At what biaxial strain in the (0001) plane does the density of Li2TaNbO6 (R3) reach 5.576 g/cm³, within 0.020 g/cm³? Calculations with PBE in VASP 6.6.1 are used to answer this. The available settings are limited to 0, +1.2, +2.4 and +3.6 %.

The first run, at +1.2 %, gives 5.773 g/cm³. So far the value is too high. The next setting, +3.6 %, is chosen on the side indicated by the fact that stretching a crystal usually lowers its density, and it gives 5.569 g/cm³. This meets the target of 5.576 g/cm³ within the tolerance, and no further runs are needed. By interpolation, the setting for exactly 5.576 g/cm³ is about +3.52 %.